The lattice parameter a of IrO2 (rutile) depends on the pressure. We seek the setting that gives 4.4994 Å, within 0.0020 Å, using calculations with PBE in VASP. Calculations are available only at the following settings: 0, 1.5, 3 and 6 GPa.

The calculation at 0 GPa, our starting point, gives 4.5401 Å. We know from physics that pressure usually shortens the lattice parameters. With the present value too high, the appropriate next setting is 3 GPa, and the calculation there gives 4.5194 Å. From a linear estimate based on the last two runs, the target should be reached at about 5.9 GPa. The run at 6 GPa, the nearest possible setting, gives 4.4996 Å. This value is close enough to 4.4994 Å, and the search is complete after three runs.